Search over share of Al replaced by In for a chosen lattice parameter a of AlN (rock salt)

This section looks for the share of Al replaced by In that gives AlN (rock salt) a lattice parameter a of 4.465 Å, within 0.030 Å. All runs use PBEsol in VASP. Calculations are available only at 0, 25, 50, 75 and 100 %.

The first run is at 50 %. It gives 4.410 Å. The result is too low. A single run cannot show the direction. The next run is at 0 %, and it gives 4.045 Å.

The direction was wrong. The next setting is 100 %, on the opposite side. It yields 4.650 Å. A linear estimate from the last two runs puts the target near 69 %. The closest setting that can be used is 75 %. The run there gives 4.540 Å. Settings 50 % and 75 % are neighbours. One result lies above 4.465 Å, the other below it. Both are outside the tolerance. The closer result belongs to 50 % and is 4.410 Å. A linear estimate places the target at about 61 %.